### Finding the strain along [111] under uniaxial stress that gives LiAl (Fd-3m) a chosen uniaxial stress

Here we look for the strain along [111] under uniaxial stress at which the uniaxial stress of LiAl (Fd-3m) equals 2.8 GPa, within 0.3 GPa, based on r2SCAN calculations in the unnamed code. Runs are available only at the following settings: -3, -1.5, +1.5 and +3 %.

A first run at −1.5 % yields −2.1 GPa.

At this point the value is too low. We know that more stretching needs more tensile stress. Following that, the next choice is +1.5 %, and the result is 1.8 GPa.

The direction was right, but the step was too small. At +3 %, further along, the result is 3.4 GPa.

The search ends without a match. Settings +1.5 % and +3 % are neighbours, and the target of 2.8 GPa falls between their results, yet both miss the tolerance. The nearer one is +3 %, which gives 3.4 GPa. Drawing a straight line between the two results puts 2.8 GPa at roughly +2.4 %.

Each run described above appears in the table below, in the order in which it was carried out.

| strain (%) | uniaxial stress (GPa) |
|---|---|
| −1.5 | −2.1 |
| 1.5 | 1.8 |
| 3 | 3.4 |